### Matching a target maximum zone-centre phonon frequency without LO shift within crystals of space group Cm that contain lead

Goal: among 12 crystals of space group Cm that contain lead, one with a maximum zone-centre phonon frequency without LO shift of 401.69 cm⁻¹, within 30.00 cm⁻¹. Candidates run one by one with PET-OMAD-S in UPET 0.3.1. The mean nearest-neighbour distance of each candidate is known from earlier calculations.

| candidate | mean nearest-neighbour distance (Å) |
|---|---|
| Pb4Te2SeS | 2.961 |
| Pt2SnPb7 | 2.862 |
| SiSnPb | 2.553 |
| Ge9Pb | 2.481 |
| CdPbSe2 | 2.872 |
| SiPb2C | 2.222 |
| GeSn3Pb3 | 2.793 |
| Si2Ge2PbC | 2.201 |
| Ge7Pb3C2 | 2.296 |
| CdPb4Te2Se3 | 3.039 |
| Si3Ge2PbC2 | 2.097 |
| Pb4IBr7 | 3.022 |

In earlier results for crystals of space group Cm that contain lead, the maximum zone-centre phonon frequency without LO shift is mostly lower when the mean nearest-neighbour distance is larger. This is used to pick candidates. First candidate: Pb4Te2SeS, maximum zone-centre phonon frequency without LO shift 177.93 cm⁻¹. The result is too low, so GeSn3Pb3 follows, its mean nearest-neighbour distance smaller at 2.793 Å. Result 191.30 cm⁻¹. That is too low, so the next candidate has a smaller mean nearest-neighbour distance: SiSnPb, with 2.553 Å. It gives 417.96 cm⁻¹. That meets the target. The search ends with this crystal after three runs.